Reaching a target Debye temperature in SiC (zinc blende) by varying the share of Si replaced by Ge

Which share of Si replaced by Ge gives SiC (zinc blende) a Debye temperature of 815.56 K, within 20.00 K? We find out by calculation with r2SCAN in VASP. Runs are available only at 0, 25, 50, 75 and 100 %.

The first run, at 25 %, gives 1030.54 K.

The value lies above the target. One point does not fix the direction. So we try 75 % next, which gives 819.58 K. The result is close enough to 815.56 K. The search is complete after two runs.